The question was which of 14 films with (001) faces had an ionisation energy of 4.9 eV, within 0.2 eV. It was answered by HSE06@PBE calculations in GPAW, one candidate after another. The crystal structures had been relaxed with PBE before these calculations.

Earlier calculations had already given the band gap for every candidate, as shown in the following table.

| candidate | crystal structure | film | band gap (eV) |
|---|---|---|---|
| YNbO4(001) | P2/c | 8.0 Å | 5.6 |
| PbTe(001) | rock salt | 6.6 Å | 1.7 |
| KClO4(001) | – | 7 Å, O at the surface | 7.4 |
| Si(001) | diamond | 9.6 Å, H-capped | 2.0 |
| KSbS2(001) | C2/c | 5.9 Å | 2.2 |
| SrCaGe(001) | Pnma | 9.2 Å | 0.4 |
| KNa2AuO2(001) | Pnnm | 7.9 Å | 2.5 |
| HfO2(001) | P2_1/c | 10.6 Å | 6.1 |
| ZnO(001) | rock salt | 6.5 Å | 2.3 |
| CaSe(001) | rock salt | 8.9 Å | 3.4 |
| YN(001) | rock salt | 12.3 Å | 1.3 |
| KNaTe(001) | Pnma | 18.7 Å | 2.5 |
| ZrO2(001) | I4_1/amd | 5.4 Å | 5.5 |
| PbS(001) | rock salt | 12.1 Å | 1.8 |

In earlier results for films with (001) faces, those with a larger band gap mostly also had a higher ionisation energy, and this trend guided the search. The search began with YNbO4(001), whose ionisation energy came out as 8.4 eV. This was too high, so a crystal with a smaller band gap came next: PbTe(001), with a band gap of 1.7 eV. It gave 4.8 eV. After two runs, PbTe(001) gave 4.8 eV, which met the target.